We search for the number of layers that gives SnSe2 (CdI2 type) a band gap of 1.183 eV within 0.010 eV. The band gap is calculated with HSEsol in VASP 6.6.1. The structures were not relaxed with the method used here but with PBE+D3(BJ). Only the settings 1, 2, 3 and 4 layers are available for calculation.

A first calculation at 1 layer gives 1.389 eV. At the starting setting, which lies at one end of the range, the value came out too high. All remaining candidates lie on one side of this setting. Of these, 2 layers was run next. Its result is 1.255 eV. The target has not yet been reached in this direction. The next run is at 4 layers and gives 1.179 eV. This result matches the target of 1.183 eV within the tolerance. The search ends here, after three runs.